For Sc3InO6 (Pm), find the pressure that gives a lattice parameter b of 3.441 Å, to within 0.002 Å. You compute each setting with rev-vdW-DF2 in CP2K 2026.2. For this task, you pick your runs from 0, 2, 4 and 8 GPa and from nothing else.

The first run, at 0 GPa, gives 3.451 Å. The current value is too high. From physics we know that pressure usually shortens the lattice parameters, so 4 GPa is the sensible next choice. It yields 3.430 Å. A straight line through the last two runs reaches the target at about 1.9 GPa. The nearest available setting is 2 GPa, which gives 3.440 Å. That meets the target within the tolerance. The search ends here, after three runs.